A search among crystals that contain indium for a given density

The aim is to find, among 10 crystals that contain indium, one whose density is 8.10 g/cm³ within 0.20 g/cm³. Candidates are done one at a time, with PBEsol in VASP. The mean atomic mass of each candidate is listed below. These values are already known.

```
candidate  structure  mean atomic mass (u)
In3SbAs4        R-3m                  95.7
InAs       rock salt                  94.9
GaIn3N4        I-43m                  58.8
Al7InN8           Cm                  26.0
HfIn4SiO6         C2                  63.5
Ga3InN4           Cm                  47.5
InSb3            R3m                 120.0
La2In8Rh      P4/mmm                 118.1
Sc2In       P6_3/mmc                  68.2
Al7InAs8       F-43m                  56.4
```

The candidates are crystals that contain indium. In earlier results for such crystals, a higher mean atomic mass mostly went with a higher density. This rule guides the search.

1. Al7InN8 goes first and gives 3.92 g/cm³.
2. The result lies below the target. Next is La2In8Rh, with a higher mean atomic mass of 118.1 u. It gives 8.03 g/cm³.

This crystal meets the target of 8.10 g/cm³. The search stops here.